**Choosing pressure to set the density of Ga4GeO8 (C2/m)**

Using PET-MAD-S 1.6 in UPET 0.3.1, I look for the pressure at which Ga4GeO8 (C2/m) reaches a density of 5.73 g/cm³, within 0.02 g/cm³. I can run calculations only at the following settings: 0, 3, 6 and 12 GPa.

The first run, at 0 GPa, gives 5.63 g/cm³. My current result is too low, and pressure raises the density. I therefore chose 3 GPa and obtained 5.74 g/cm³. This meets the target within the tolerance, which ends the search after two runs. Between the runs, an interpolation puts the exact value of 5.73 g/cm³ at about 2.73 GPa.